Here the candidates are 11 crystals that contain carbon, and the target is an elastic constant C33 of 367.8 GPa within 10.0 GPa. We compute it with PET-OMAD-S in UPET for one crystal at a time. Earlier calculations give the volume per atom of each candidate, as listed in the table below.

```
candidate   structure  volume per atom (Å³)
Si7C            P-4m2                  17.2
MgCN2            R-3m                  10.8
Nb2VC3          P-3m1                  10.3
Zr3PC             R3c                  17.4
ZrHfAl4C5         R3m                  11.8
Y6InPbC2       P4/mmm                  23.0
W2Si3C5           R3m                  11.2
Al4TeSeC2         R3m                  17.8
ZrNb3Al2C2       P3m1                  14.9
Ti8VAlC3N3       P3m1                  11.3
Zr2HfC3        I4/mmm                  12.6
```

Previous results for crystals that contain carbon indicate that the elastic constant C33 is mostly lower when the volume per atom is larger. That helps us choose among the candidates.

The first candidate is Y6InPbC2, and its elastic constant C33 comes out as 176.6 GPa.

With the value too low, the next choice is Si7C, which has a smaller volume per atom of 17.2 Å³ and gives 174.5 GPa.

Here the trend breaks down: Si7C ends up further from the target. We keep in mind that the volume per atom is only a rough guide and continue. As the value falls short of the target, the next candidate is chosen with a smaller volume per atom. This is Ti8VAlC3N3 (11.3 Å³), which yields 314.4 GPa.

The result is below target, so Nb2VC3, with a smaller volume per atom of 10.3 Å³, is next. It gives 435.5 GPa.

A linear estimate from the last two points suggests a volume per atom near 10.9 Å³. The closest remaining candidate is MgCN2, at 10.8 Å³, which gives 371.2 GPa.

This crystal matches the target of 367.8 GPa, and the search ends after five runs.